Setting the in-plane stress of GaAs (zinc blende) by biaxial strain in the (001) plane

Which biaxial strain in the (001) plane gives GaAs (zinc blende) an in-plane stress of -2.23 GPa? A deviation of up to 0.20 GPa is accepted. The in-plane stress is calculated with Tersoff in LAMMPS. Calculations can be done for -1.5, -0.75, +0.75 and +1.5 % and for no other setting.

At +1.5 %, the result is 1.90 GPa. The value so far is too high. Since more stretching needs more tensile stress, the next setting is +0.75 %. It gives 0.98 GPa. A straight line through the last two runs reaches the target near -1.87 %. The nearest available setting is -1.5 %, which gives -2.14 GPa. Close enough to the target of -2.23 GPa. The search ends after three runs.

The runs, in the order they were carried out, are collected here.

| strain (%) | in-plane stress (GPa) |
|---|---|
| 1.5 | 1.90 |
| 0.75 | 0.98 |
| -1.5 | -2.14 |